Our candidates are 13 crystals that contain bromine. The goal is a density of 4.886 g/cm³, within 0.100 g/cm³. Each calculation uses PBEsol in VASP and covers one crystal.

Each candidate comes with a known mean atomic mass, listed here:

<table>
<tr><th>candidate</th><th>structure</th><th>mean atomic mass (u)</th></tr>
<tr><td>RbBr</td><td>NiAs type</td><td>82.69</td></tr>
<tr><td>RbBr</td><td>rock salt</td><td>82.69</td></tr>
<tr><td>KBr</td><td>I4mm</td><td>59.50</td></tr>
<tr><td>Cs2BrF</td><td>R-3m</td><td>91.18</td></tr>
<tr><td>CsAuBr3</td><td>I4/mmm</td><td>113.92</td></tr>
<tr><td>SrHfBr6</td><td>Fm-3m</td><td>93.19</td></tr>
<tr><td>AuSbBr4</td><td>P4/mmm</td><td>106.39</td></tr>
<tr><td>CsBr</td><td>CsCl type</td><td>106.41</td></tr>
<tr><td>K2Br</td><td>antifluorite</td><td>52.70</td></tr>
<tr><td>ScBr</td><td>rock salt</td><td>62.43</td></tr>
<tr><td>ScTlBr4</td><td>P4/mmm</td><td>94.83</td></tr>
<tr><td>SrHfBr6</td><td>P4/mmm</td><td>93.19</td></tr>
<tr><td>KBr</td><td>CsCl type</td><td>59.50</td></tr>
</table>

Among crystals that contain bromine, a higher mean atomic mass mostly goes with a higher density, according to earlier results. That helps us pick the next candidate.

1. The first candidate is RbBr (NiAs type). Its density comes out as 3.411 g/cm³.
2. This is too low, so we go to a crystal with a higher mean atomic mass. That is CsBr, with 106.41 u. Its result is 4.611 g/cm³.
3. A straight line through the last two results puts the target at a mean atomic mass of about 111.85 u. Of the crystals left, CsAuBr3 comes nearest, at 113.92 u. It gives 5.734 g/cm³.

After three runs, the search stops here without a match. The results so far, read together with the rule that guided the search, put the wanted mean atomic mass between 106.41 u and 113.92 u. None of the untried candidates falls in that range. The closest result was for CsBr, at 4.611 g/cm³.